Biaxial strain in its plane as a control on the minimum direct gap of CaZnCl4 (single layer)

The aim here is to find the biaxial strain in its plane at which CaZnCl4 (single layer) attains a minimum direct gap of 4.267 eV, to within 0.009 eV. The minimum direct gap is computed with revPBE+D3 in GPAW. Structural relaxation had been carried out beforehand with PBE, and these structures were used without change. Calculations are available only at the following settings: 0, +0.75, +1.5 and +3 %.

A first calculation at 0 % gives a value of 4.345 eV. A value that is too high at the very end of the range leaves only one direction open. The search accordingly moves to +0.75 %, where the result is 4.305 eV. Fitting a straight line to the last two results gives an estimate of about +1.46 %. The nearest available choice is +1.5 %, where the calculation returns 4.262 eV. That result is close enough to the target, so no further runs are needed. In total the search took three runs.